For BaSrO4 (Cmmm), the biaxial strain in the (100) plane that brings the in-plane stress to 1.631 GPa within 0.200 GPa was sought through calculations with r2SCAN in the unnamed plane-wave code. No settings other than -1, -0.5, +0.5 and +1 % can be used in the calculations.

The search was begun at -1 %, where -1.837 GPa was obtained. The result up to this point was too low. This, together with the fact that more stretching needs more tensile stress, led to +0.5 % being calculated next, and 0.778 GPa was obtained.

A linear estimate from the last two runs places the target near +0.99 %. The run was made at +1 %, the closest setting available, and gave 1.524 GPa. This lies within the tolerance, and the search was ended after three runs.